# LaZn (CsCl type): finding the share of Zn replaced by Mg that gives a chosen transverse speed of sound

Which share of Zn replaced by Mg gives LaZn (CsCl type) a transverse speed of sound of 1.953 km/s, within 0.020 km/s? To find out, we ran PET-MAD-S 1.6 calculations in UPET 0.3.1 at several settings. Only the settings 0, 25, 50, 75 and 100 % were available for the runs.

A first calculation at 0 % gives a value of 1.518 km/s. The starting setting was at one end of the range, and the value it produced is too low. This leaves only settings on one side to try. We therefore continue with 50 %, which yields 1.641 km/s. The last step went the right way but not far enough, so the next run is at 100 %, further on. It gives 1.951 km/s. The search is therefore complete after three runs.

All runs discussed so far are summarized in the following table, listed in the sequence in which they were carried out.

<table>
<tr><th>share replaced (%)</th><th>transverse speed of sound (km/s)</th></tr>
<tr><td>0</td><td>1.518</td></tr>
<tr><td>50</td><td>1.641</td></tr>
<tr><td>100</td><td>1.951</td></tr>
</table>